Strain along [1-100] under uniaxial stress as a control on the density of GaInN2 (P3m1)

At which strain along [1-100] under uniaxial stress would the density of GaInN2 (P3m1) come to 6.60 g/cm³, within 0.01 g/cm³? We answered this with PET-MAD-S 1.6 runs in UPET 0.3.1. The search was limited to the settings for which runs were possible, namely -2.4, -1.2, 0, +1.2 and +2.4 %.

Starting at 0 %, we obtained 6.56 g/cm³. The value was too low. Since stretching a crystal usually lowers its density, the next run used -2.4 %, which gave 6.64 g/cm³. Following a straight line through the previous two runs to about -1.2 %, we ran at the nearest setting, -1.2 %, and obtained 6.60 g/cm³. This met the target: at -1.2 %, the result was 6.60 g/cm³, reached in three runs.